**Search over pressure for a target minimum direct gap of CaS (rock salt)**

At which pressure does the minimum direct gap of CaS (rock salt) reach 2.92 eV, within 0.01 eV? PBEsol calculations in Quantum ESPRESSO are used to find out. Calculations are available only at 0, 1, 2, 3 and 4 GPa.

We start at 0 GPa and obtain 3.00 eV. Since the first run, at the extreme setting, came out too high, the search can only move in one direction. 1 GPa comes next and gives 2.97 eV. By a linear estimate, the target lies at about 2.7 GPa. The next run uses 3 GPa, the nearest available, and gives 2.91 eV. This is within the tolerance, so the search ends after three runs.